# Search over uniaxial strain along x for a wanted energy above the undeformed crystal of ZnS (wurtzite)

For ZnS (wurtzite), the uniaxial strain along x was sought at which the energy above the undeformed crystal equalled 2.5 meV/atom to within 0.3 meV/atom. The runs used PBE in the unnamed code. The workflow allowed runs at +0.6, +1.2, +1.8, +2.4 and +3 % and at no other settings.

The first run, at +2.4 %, gave 4.1 meV/atom. Because the energy rises as the crystal is deformed further, a result that was too high indicated which side to search next. The workflow ran +1.2 % and obtained 1.0 meV/atom. Since the target fell between the values at +1.2 % and +2.4 %, +1.8 % was chosen next. It gave 2.3 meV/atom. With the result within the tolerance around the target of 2.5 meV/atom, the search was complete after three runs.